# Which pressure gives ZrAg (P4/nmm) the required lattice parameter c

We search for the pressure that brings the lattice parameter c of ZrAg (P4/nmm) to 6.38 Å within 0.01 Å, using PBEsol in VASP 6.6.1. The setup permits calculations at 0, 3, 6, 9 and 12 GPa and at no other settings.

The first run, at 0 GPa, gives 6.52 Å. The current result is too high, and pressure usually shortens the lattice parameters. The search therefore tries 3 GPa next and obtains 6.47 Å. The straight line through the two latest runs hits the target at about 8.4 GPa. We take 9 GPa, the nearest setting, and obtain 6.38 Å. That result meets the tolerance, and the search ends after three runs.